# Matching a set ionisation energy across films that contain oxygen

The target is an ionisation energy of 6.02 eV, within 0.20 eV. The candidates are 16 films that contain oxygen. One candidate at a time is calculated with PBE+D3 in CP2K. Relaxation of the structures was done separately, with PBE.

The following table shows the band gap for each candidate. The values come from earlier calculations.

\begin{tabular}{lrrr}
\hline
candidate & crystal structure & film & band gap (eV) \\
\hline
RbLaO2(11-20) & R-3m & 3.8 Å & 2.166 \\
LaLuO3(11-20) & P3m1 & 3.8 Å & 2.896 \\
SrSnO3(001) & Pnma & 11.6 Å & 1.072 \\
MgZn3O4(11-20) & P3m1 & 4.9 Å & 1.879 \\
GeO2(100) & Pbcn & 4.4 Å & 2.048 \\
InCuO2(11-20) & R-3m & 5.0 Å & 0.232 \\
AlPO4(001) & P2\_1 & 9.0 Å & 3.702 \\
SnCO4(100) & I-4 & 9.7 Å & 2.001 \\
Si5Te2O8(001) & – & 9 Å, Te at the surface & 1.515 \\
SnSiO4(100) & P-42\_1m & 4.5 Å & 2.601 \\
SiGeO4(001) & P2\_1 & 14.3 Å & 2.689 \\
Mg3Zn2O5(100) & C2/m & 8.7 Å & 0.000 \\
SiCO4(010) & Cc & 7.8 Å & 5.592 \\
SiO2(0001) & P3\_121 & 7.4 Å & 3.654 \\
CuBiSeO(100) & P4/nmm & 4.0 Å & 0.416 \\
SnO2(100) & I4/m & 10.8 Å & 0.618 \\
\hline
\end{tabular}

This search draws on earlier results for films that contain oxygen. In those, the ionisation energy was mostly higher when the band gap was larger. The next candidate is chosen accordingly.

1. The search starts with SiO2(0001). The result is 8.54 eV.
2. This is above the target. The next candidate should have a smaller band gap. The choice is Si5Te2O8(001) (1.515 eV), which gives 5.56 eV.
3. If the last two results are joined by a straight line, the target corresponds to a band gap of roughly 1.845 eV. Among those not yet calculated, MgZn3O4(11-20) (1.879 eV) is nearest, and the result is 5.93 eV.

With this result the search is complete after three runs. This crystal is the answer.